## A search among crystals of space group R3m that contain sulfur for a given effective hole mass

The aim is to identify, among 13 crystals of space group R3m that contain sulfur, one with an effective hole mass of 0.39 mₑ within 0.02 mₑ. The candidates are calculated one after the other with PBEsol in VASP.

From earlier calculations, the minimum direct gap is known for each of the candidates. The table below gives these values.

```
candidate   minimum direct gap (eV)
ScCdPS                         2.05
SnPbSeS                        1.48
Mg2Cd2HgS5                     0.87
Zn4HgSeS4                      0.87
BePb3SeS3                      1.11
Zn3BeSeS3                      1.84
Zn5Se4S                        1.27
ZnSiCS                         1.94
Mg5TeSeS3                      1.11
LiSbS2                         1.44
VCu3SeS3                       1.35
Bi3AsS3                        1.44
Zn5TeSe2S2                     0.32
```

For crystals of space group R3m that contain sulfur, a larger minimum direct gap has mostly been found to go with a larger effective hole mass in earlier results, and the choice of the next candidate is guided accordingly.

A value of 0.48 mₑ results for ZnSiCS, the first candidate. Since the value exceeds the target, a candidate with a smaller minimum direct gap is chosen, namely Zn3BeSeS3 (1.84 eV). The calculation yields 0.37 mₑ. The target of 0.39 mₑ is met within the tolerance, and the search among the crystals ends here.